This section determines the pressure for which Cs2O (R-3m) attains a minimum direct gap of 1.725 eV, to within 0.030 eV, using PBEsol calculations in FLEUR. The crystal structures were not relaxed with the method used for the properties but, in a preceding step, with r2SCAN. For this question, the available settings are 0, 0.5, 1 and 1.5 GPa. Runs at any setting in between cannot be made.

The initial run is made at 0 GPa and gives 1.447 eV. The search began at one of the two extreme settings, and the value obtained there was too low. This leaves only the settings on a single side as options, and 0.5 GPa was run next. It gave 1.664 eV. The last step went in the right direction but not far enough, so the next run is made further on, at 1.5 GPa. It gives 1.943 eV. The target lies between the results at 0.5 GPa and 1.5 GPa, so the next run is made at 1 GPa, between the two. It gives 1.816 eV. Between the neighbouring settings 0.5 GPa and 1 GPa, the result passes through the target of 1.725 eV, but neither setting itself lies within the tolerance. A straight line between their results suggests the target would be reached at about 0.70 GPa. The closest actual result is that of 0.5 GPa, namely 1.664 eV.